**Share of Pd replaced by Cu and the heat capacity at 300 K of Pd (fcc)**

Using VASP with PBEsol, runs for Pd (fcc) at different values of share of Pd replaced by Cu are made until the heat capacity at 300 K comes within 0.05 J/(K·mol of atoms) of 24.21 J/(K·mol of atoms). Runs can be done at 0, 25, 50, 75 and 100 % only.

At 0 %, the first calculation returns 25.60 J/(K·mol of atoms). With the starting run at the edge of the range and its value too high, all remaining candidates lie on one side. Result for 50 %: 24.68 J/(K·mol of atoms). Fitting a straight line to the last pair of runs points to about 76 %. At 75 %, the nearest setting on offer, the result is 24.35 J/(K·mol of atoms). Not far enough yet. Continuing to 100 % yields 24.23 J/(K·mol of atoms). This meets the tolerance. Search finished.